Finding the pressure that gives AlGaCu2O4 (P2/m) a chosen mean nearest-neighbour distance

We look for the pressure that brings the mean nearest-neighbour distance of AlGaCu2O4 (P2/m) to 1.8611 Å, within 0.0010 Å, using MACE-MPA-0+D3(BJ) calculations in MACE 0.3.16. The accessible settings are limited to 0, 2.5, 5, 7.5 and 10 GPa.

First run: 0 GPa, giving 1.8844 Å. The result so far is too high. As pressure usually brings the atoms closer together, the search moves to 2.5 GPa, which yields 1.8769 Å. The last two runs give a linear estimate of about 7.8 GPa. At 7.5 GPa, the nearest available setting, the result is 1.8638 Å. Since the last step fell short, the search goes on to 10 GPa, which gives 1.8579 Å. The search ends without a match. Between 7.5 GPa and 10 GPa the result passes through 1.8611 Å, but neither run falls within the tolerance. 7.5 GPa comes closest with 1.8638 Å, and a straight line between the two results suggests about 8.6 GPa.

All runs described above, in the order they were made:

```
pressure (GPa)	mean nearest-neighbour distance (Å)
0	1.8844
2.5	1.8769
7.5	1.8638
10	1.8579
```